This search goes through 16 crystals that contain gallium looking for a band gap of 5.47 eV within 0.20 eV. The band gap of each candidate comes from a separate mBJ calculation in VASP 6.6.1. The geometries going into these calculations come from a prior relaxation with r2SCAN. The table below lists the mean atomic mass of each candidate, which is already known.

```
candidate            mean atomic mass (u)
Al3Ga2P5 (R3m)                      37.53
Ga2SbAs (P-4m2)                     84.03
Ga2O3 (Pbcn)                        37.49
Al3Ga2InSb6 (P1)                    88.81
Al3GaO6 (Cm)                        24.67
Li2GaBiO4 (P-3m1)                   44.57
AlGa2In3Sb6 (C222)                 103.45
Al3GaPN3 (P1)                       27.96
Ga2InSbAs2 (P3m1)                   87.64
Sc4AlGaIn2N8 (Fmm2)                 38.64
VGaO4 (P2/c)                        30.78
MgScGaO4 (R3m)                      29.00
Al3GaIn2As6 (Cm)                    69.15
GaAsS4 (I-4)                        45.48
GaInCu2O4 (C2/m)                    46.95
LiGaO2 (I4_1/amd)                   27.17
```

In earlier results for crystals that contain gallium, the band gap was mostly smaller where the mean atomic mass was higher. We use that to pick the next candidate.

The first candidate is Al3GaPN3, and its band gap comes out at 1.15 eV.

Below target. Going to a lower mean atomic mass, we calculate Al3GaO6 (24.67 u) and get 5.79 eV.

Too high, so we pick a candidate with a higher mean atomic mass. LiGaO2 has 27.17 u and gives 5.43 eV.

That matches 5.47 eV within the tolerance, so this crystal is the one, found after three runs.